# Finding the biaxial strain in its plane that gives WTeSe (single layer) the wanted ionisation energy

The aim is to locate the biaxial strain in its plane for which WTeSe (single layer) has an ionisation energy of 5.116 eV, accurate to 0.010 eV, and GPAW 26.7.0 calculations at the r2SCAN level serve this purpose. Because runs can be performed only at -2.4, -1.2, 0, +1.2 and +2.4 %, the discussion that follows is confined to these settings.

The search begins at 0 %, where the result is 5.001 eV. The first value undershoots, and to learn which way to proceed a run at -2.4 % is added, which gives 4.903 eV.

Drawing a straight line through the last two points suggests roughly +2.8 %, so the run is made at the nearest setting, +2.4 %, which yields 5.119 eV. The result is therefore close enough to the target, and the search concluded after three runs.

For reference, the table below lists every run discussed so far, arranged in the sequence in which it was performed.

```
strain (%)  ionisation energy (eV)
0                            5.001
-2.4                         4.903
2.4                          5.119
```